Which of 9 crystals that contain antimony has an elastic constant C13 of 47.6 GPa within 1.0 GPa? To answer this, candidates were calculated one after another using PBEsol as implemented in Quantum ESPRESSO.

The table below gives the mean nearest-neighbour distance of each candidate, taken from earlier calculations.

| candidate | structure | mean nearest-neighbour distance (Å) |
|---|---|---|
| Al4SbAs3 | P3m1 | 2.49 |
| ZnAlSbS | R3m | 2.41 |
| SrSb2O6 | P-31m | 2.07 |
| KZnSb | P4/nmm | 2.98 |
| Al2InSbAs2 | I-4m2 | 2.54 |
| CaSb2O6 | P-31m | 2.05 |
| Sr2SbF | P4/mmm | 2.76 |
| AlB2SbP2 | P3m1 | 2.12 |
| BaSn2Sb2 | P-3m1 | 3.04 |

Previous results for crystals that contain antimony show a general tendency for the elastic constant C13 to be lower when the mean nearest-neighbour distance is larger, and candidates were chosen with this in mind.

The calculation for Sr2SbF, the first candidate, gives 14.2 GPa. As the result falls short of the target, we turned to CaSb2O6, whose mean nearest-neighbour distance is smaller (2.05 Å). The calculated value is 54.7 GPa. From the last two results, a linear estimate gives a mean nearest-neighbour distance of approximately 2.17 Å. Among the candidates not yet calculated, AlB2SbP2 (2.12 Å) is nearest, and its value is 46.5 GPa. A straight line through the last two results puts the target at a mean nearest-neighbour distance of about 2.11 Å. Of the remaining candidates, SrSb2O6 comes closest (2.07 Å), and it gives 51.6 GPa. After four runs, the search was stopped without a match. On the basis of the results obtained and the rule used to guide the search, the crystal sought should have a mean nearest-neighbour distance between 2.07 Å and 2.12 Å, but none of the untried candidates falls within this range. The closest value found was that of AlB2SbP2, at 46.5 GPa.